I searched 10 crystals that contain gallium for a minimum direct gap of 4.87 eV, with a tolerance of 0.20 eV, calculating one candidate at a time with HSE06 in VASP. The table below lists the mean nearest-neighbour distance of every candidate, as known from earlier calculations.

```
candidate        structure  mean nearest-neighbour distance (Å)
GaBN2                  R3m                                 1.65
GaSb           zinc blende                                 2.66
Mg2GaAuS4            I-42m                                 2.36
GaBAsP                Pmm2                                 2.14
Ga2CdGeAs4           I-42m                                 2.47
CaGaAsO             P6_3mc                                 2.13
Ga2O3                 R-3c                                 1.93
GaSiO3               P-31m                                 1.80
Al8Ga2Sb5AsP4           C2                                 2.48
NaGaS2               I-42d                                 2.41
```

In earlier results for crystals that contain gallium, the ones with a larger mean nearest-neighbour distance mostly had a smaller minimum direct gap, which is what I used here. I started with GaSiO3, which gives 5.42 eV. This is too high, so a crystal with a larger mean nearest-neighbour distance is next: Ga2O3, with 1.93 Å. It gives 4.85 eV. That matches 4.87 eV, so this is the crystal I was after, found in two runs.